Finding the share of V replaced by Zn that gives ZrV2 (cubic Laves) a target density of states near the Fermi level

We ask at which share of V replaced by Zn the density of states near the Fermi level of ZrV2 (cubic Laves) reaches 1.9 states/eV per atom, within 0.1 states/eV per atom. We answer this with PBE calculations in GPAW. Calculations are available only at 0, 25, 50 and 75 %.

We begin with 50 %, which gives 1.1 states/eV per atom. The result lies below the target. A second run at 75 % is needed to find the direction. It yields 1.0 states/eV per atom.

The change moved away from the target. The next run is on the opposite side, at 0 %. This yields 1.9 states/eV per atom. With this result inside the tolerance, the search stops.